For AlGa3Sb4 (Cm), the biaxial strain in the (001) plane is sought at which the mean nearest-neighbour distance equals 2.6911 Å within a tolerance of 0.0010 Å. The calculations use MACE-MPA-0 in MACE 0.3.16. At settings other than -1.2, 0, +1.2 and +2.4 %, no runs could be done.

The calculation at 0 % serves as a starting point and gives 2.6831 Å. The current result is too low, and stretching a crystal usually moves its atoms apart. This fixes the side on which the next setting is chosen. At +2.4 % the calculation gives 2.6977 Å. Drawing a straight line through the two most recent results gives an estimate of about +1.3 %. At the nearest available setting, +1.2 %, the value is 2.6915 Å. This result is close enough to the target of 2.6911 Å, so the search stops here, after three runs in total.